Goal: among 12 films that contain silicon, find one whose work function is 4.472 eV within 0.050 eV. Method: r2SCAN+D3(BJ) calculations in the unnamed code, one candidate after another. The following table gives the mean nearest-neighbour distance of the candidates, taken from earlier calculations.

| candidate | crystal structure | film | mean nearest-neighbour distance (Å) |
|---|---|---|---|
| Zr2SiGe(100) | Pmn2_1 | 11.5 Å | 2.5962 |
| TiSi2(001) | Fddd | 10.6 Å | 2.5105 |
| TaSiGe(001) | – | 8 Å, Ge at the surface | 2.6446 |
| Sc2CdCu3Si3(10-10) | – | 11 Å, Cd at the surface | 2.5256 |
| W2MoSi6(001) | C222 | 6.6 Å | 2.5071 |
| MoSi2(11-20) | P6_222 | 6.1 Å | 2.5038 |
| ZrTiSi2(010) | Pmn2_1 | 20.1 Å | 2.5074 |
| ScCuSi(10-10) | – | 11 Å, Sc at the surface | 2.5339 |
| SiC(100) | C2/m | 5.0 Å | 1.6841 |
| MgSc2Cu3Si3(10-10) | – | 11 Å, Mg at the surface | 2.5287 |
| SrSi2(001) | P4_132 | 9.8 Å | 2.6325 |
| VSi2(11-20) | P6_222 | 9.8 Å | 2.4449 |

To decide which candidate to try, we use what is known about films that contain silicon. Earlier results show that those with a larger mean nearest-neighbour distance mostly have a smaller work function.

Starting with MgSc2Cu3Si3(10-10), we obtain 4.002 eV. The value is short of the target, so a crystal with a smaller mean nearest-neighbour distance comes next. For VSi2(11-20), with 2.4449 Å, the result is 4.321 eV. To raise the result, we choose a smaller mean nearest-neighbour distance. The candidate SiC(100) (1.6841 Å) gives 4.493 eV. The result lies within the tolerance around the target, which makes this crystal the answer to the search.